Tuning the density of Ti (bcc) through the pressure

To find the pressure at which Ti (bcc) attains a density of 4.673 g/cm³, within 0.010 g/cm³, we performed a series of PBE calculations with Quantum ESPRESSO. Since runs are possible only at 0, 1.5, 3 and 6 GPa, the answer is restricted to these values.

The search started from 0 GPa, which gives a value of 4.605 g/cm³. It is known that pressure raises the density. As the current result was too low, this pointed to 3 GPa as the next setting, and the run there gave 4.730 g/cm³. A straight line through the last two results reaches the target at about 1.6 GPa. The nearest available setting is 1.5 GPa, which gives 4.669 g/cm³. This is close enough to the target of 4.673 g/cm³ to fall within the tolerance, which ended the search.